The aim was to find the pressure at which Ag5Br4F (I4/mmm) attained a density of 6.322 g/cm³ within 0.040 g/cm³. Calculations were performed with PET-MAD-S 1.6 in UPET. Only the settings 0, 1.5, 3 and 6 GPa were available for the calculations.

The search began at 6 GPa, which gave 6.857 g/cm³. The result was too high, so the next setting was taken on the side indicated by the relation that pressure raises the density. 3 GPa was then calculated, giving 6.532 g/cm³.

A linear estimate from the last two runs placed the target near 1.1 GPa. The run at 1.5 GPa, the closest available setting, yielded 6.340 g/cm³. With this value within the tolerance, the search ended.